### Locating a wanted effective hole mass among crystals of three elements

The search covers 13 crystals of three elements and seeks an effective hole mass of 1.59 mₑ, within 0.05 mₑ, using PBE in CP2K for one candidate after another. A separate method, r2SCAN, supplies the relaxed crystal structures used here. Earlier calculations give the minimum direct gap of each candidate, as the following table lists.

```
candidate  structure  minimum direct gap (eV)
Zr3HfS8         Amm2                    0.945
BaSi6N8         Imm2                    3.699
ScAlO3          C2/c                    3.984
Y2Mg3Sb4       P-43m                    1.419
Y2Mg3As4       P-43m                    1.750
Hf3TiO8        I-42m                    3.547
TiSi3O8         Fmm2                    4.248
HfSiSe4     I4_1/amd                    0.798
SiGe3O8         C2/m                    2.240
TlSbO3           R-3                    2.492
LiTaN2          R-3m                    2.049
AlBP2           P3m1                    0.924
NbVO5             Cm                    2.033
```

Earlier results for crystals of three elements show that those with a larger minimum direct gap mostly have a larger effective hole mass. This guides the choice of candidates.

TlSbO3 comes first and gives 0.85 mₑ.

The value is too low, so ScAlO3, with a larger minimum direct gap of 3.984 eV, comes next and gives 0.93 mₑ.

Since the value lies below the target, the search picks TiSi3O8, whose minimum direct gap of 4.248 eV is larger. It gives 1.58 mₑ.

This matches the target of 1.59 mₑ, and the search ends after three runs.